The question is simple to state: what strain along [0001] under uniaxial stress gives Zr2HfTi2N5 (R-3m) a transverse strain of 0.635 %, to within 0.060 %? Calculations with PBEsol in VASP 6.6.1 provide the answer. For this question, I am limited to -2, -1, +1 and +2 %.

A run at +1 % comes first, and it yields −0.289 %.

My result is too low at this point. Since a crystal that is stretched in one direction usually shrinks across it, the next setting should be −2 %. It gives 0.620 %. That meets the tolerance, and the search is complete.